**Search over biaxial strain in the (0001) plane for a prescribed mean nearest-neighbour distance of HfTi4Se10 (P-3m1)**

The question is at which biaxial strain in the (0001) plane the mean nearest-neighbour distance of HfTi4Se10 (P-3m1) equals 2.5675 Å, to within 0.0020 Å. It is answered by PBE+D3(BJ) calculations carried out in GPAW 26.7.0. Runs are available only at the following settings: -2.4, -1.2, 0, +1.2 and +2.4 %.

Starting at -2.4 %, the result is 2.5529 Å. As stretching a crystal usually moves its atoms apart, a value that is too low indicates on which side to continue. The next run uses -1.2 % and yields 2.5605 Å. A straight line through the last two runs reaches the target at about -0.1 %. The nearest available setting is 0 %, which gives 2.5687 Å. This value lies within the tolerance around the target of 2.5675 Å, so the search stops here.